# Matching a target Fermi velocity in PtRu (WC type) by varying the biaxial strain in the (11-20) plane

The biaxial strain in the (11-20) plane is sought at which the Fermi velocity of PtRu (WC type) reaches 3.514 ×10⁵ m/s, within 0.020 ×10⁵ m/s. This is answered by calculations with optB88-vdW in CP2K. The runs are limited to -3, -1.5, 0, +1.5 and +3 %.

The first run is made at 0 %. It gives 3.461 ×10⁵ m/s. This result is too low. To find the direction, a second run is needed. At +3 %, it gives 3.285 ×10⁵ m/s.

From a linear estimate, the target is expected near -0.9 %. So -1.5 % is used, as the closest setting. The result is 3.517 ×10⁵ m/s. The target of 3.514 ×10⁵ m/s is therefore reached within the tolerance. The search stops here.